Among 13 crystals of space group C2/c, a crystal with a band gap of 2.400 eV, within 0.200 eV, was sought. Candidates were calculated one after another using LDA in CP2K.

The following values of formation energy, one per candidate, came from earlier calculations.

| candidate | formation energy (eV/atom) |
|---|---|
| SnPb2TeS2 | -0.4441 |
| SiGe | 0.1472 |
| Na3BS3 | -1.0444 |
| ZrTi2N3 | -2.2053 |
| CaSiSnO5 | -2.7733 |
| SnO2 | -1.5345 |
| Sc2Ge2O7 | -2.8798 |
| Ga2Ge2O7 | -1.9933 |
| BiSbN2F2 | -0.7873 |
| TiSiGe | -0.5367 |
| CaGeSnO5 | -2.3618 |
| CO2 | -1.0821 |
| Al2Ge2O7 | -2.5728 |

In earlier results for crystals of space group C2/c, a smaller band gap was mostly found where the formation energy was higher. This trend guided the search.

The first calculation, for BiSbN2F2, gave 1.578 eV. The value was too low. The search moved to a lower formation energy with CO2 (-1.0821 eV/atom), which gave 6.963 eV. A straight line through the last two results put the target at a formation energy of about -0.8323 eV/atom. Of the remaining candidates, Na3BS3 came nearest, with -1.0444 eV/atom, and it gave 2.321 eV. The tolerance was met with this crystal, and the search ended.